## Screening zirconium-doped crystals that contain carbon for a given change in volume per atom

Among 10 zirconium-doped crystals that contain carbon, which has a change in volume per atom of 0.67 %, within 0.07 %? To find out, we calculated the change in volume per atom of one candidate at a time with PBE in VASP.

Below, the candidates are listed together with their distance to the site's neighbours from earlier calculations.

```
candidate  crystal structure                                                               defect  mean distance to neighbours (Å)
LaB4C2                  Amm2                                           Zr-doped, cell of 28 atoms                           3.0102
Hf7TiC4N4               Pmm2                                           Zr-doped, cell of 32 atoms                           2.2957
TaNbC                   P3m1                                           Zr-doped, cell of 27 atoms                           2.2710
HfTi2C3                P-3m1                                           Zr-doped, cell of 24 atoms                           2.2919
TiTaCN                P4/mmm                                           Zr-doped, cell of 32 atoms                           2.2532
Hf2TiCN2               P-3m1                                           Zr-doped, cell of 24 atoms                           2.2544
HfTiC2                  R-3m                                           Zr-doped, cell of 28 atoms                           2.2828
Ta3Nb2C5                R-3m                                           Zr-doped, cell of 40 atoms                           2.2902
HfC                rock salt                                           Zr-doped, cell of 32 atoms                           2.3378
HfNbC2                  Pmmm  Zr-doped, +0.8% biaxial strain in the (100) plane, cell of 32 atoms                           2.3031
```

For zirconium-doped crystals that contain carbon, earlier results indicate that the change in volume per atom is mostly smaller where the distance to the site's neighbours is larger. The choice of candidates follows this trend.

For the first candidate, Zr-doped Hf7TiC4N4, the calculation yields a change in volume per atom of 0.26 %.

The value lies below the target. A crystal with a smaller distance to the site's neighbours is therefore next: Zr-doped TiTaCN, whose distance to the site's neighbours is 2.2532 Å. It gives 1.55 %.

This is above the target, so we turned to Zr-doped HfTi2C3, whose distance to the site's neighbours of 2.2919 Å is larger. Its result is 0.37 %.

This is too low, so the next candidate should have a smaller distance to the site's neighbours. We chose Zr-doped Hf2TiCN2, with a distance to the site's neighbours of 2.2544 Å, which gives 1.99 %.

The value lies above the target. A crystal with a larger distance to the site's neighbours is therefore next: Zr-doped Ta3Nb2C5, whose distance to the site's neighbours is 2.2902 Å. It gives 0.67 %.

This crystal is the one we were looking for, and the search ends here.